**Looking through crystals that contain sulfur for a given maximum zone-centre phonon frequency without LO shift**

The task is to find, among 11 crystals that contain sulfur, one with a maximum zone-centre phonon frequency without LO shift of 585 cm⁻¹ (within 10 cm⁻¹). Candidates are calculated one by one using PET-OMat-S in UPET.

For guidance, here is the known mean atomic mass of each candidate.

```
candidate    structure  mean atomic mass (u)
ZrSiS4            R-3m                  41.3
Mg2Cd2Te3S        Pmm2                  86.0
MgCd2SeS2         P3m1                  65.4
Mg2Cu4Te3S3       P3m1                  65.1
Li2InBS4           I-4                  33.5
BaHfS3        P6_3/mmc                  82.4
Zn3TeS2           P3m1                  64.6
ZnCuS2           P-4m2                  48.3
GeSb2Te2S2       I-4m2                  90.8
Sn6Te3Se2S        C2/m                 107.1
Hg3SeS2           P3m1                 124.1
```

Earlier results for crystals that contain sulfur show that those with a higher mean atomic mass mostly have a lower maximum zone-centre phonon frequency without LO shift. We use this to choose the next candidate.

We start with Hg3SeS2 and get 252 cm⁻¹.

Since the result is too low, we turn to ZnCuS2, which has a lower mean atomic mass (48.3 u). It gives 300 cm⁻¹.

The result is too low. We move to Li2InBS4, whose mean atomic mass is lower at 33.5 u, and get 604 cm⁻¹.

Drawing a straight line through the last two results, the target should lie near a mean atomic mass of 34.4 u. The closest remaining candidate is ZrSiS4 (41.3 u), which gave 413 cm⁻¹.

The window for the mean atomic mass is 33.5 u to 41.3 u, based on the results so far and the rule guiding the search. Checked against the untried candidates, it comes up empty. The nearest value we found was 604 cm⁻¹, for Li2InBS4. The search ends without a match.